Question: at which strain along [1-100] under uniaxial stress does the density of In2O3 (R-3c) reach 7.240 g/cm³, within 0.004 g/cm³? Calculations with PBEsol in VASP 6.6.1 answer it. The accessible settings are limited to -4.5, -3, -1.5 and 0 %.

The first run, at -3 %, gives 7.269 g/cm³. The result so far is too high. As stretching a crystal usually lowers its density, the search moves to 0 %, which yields 7.210 g/cm³. By a straight line through the last two points, the target lies at about -1.5 %. -1.5 % is nearest and gives 7.239 g/cm³. The target is met at -1.5 % (7.239 g/cm³) after three runs.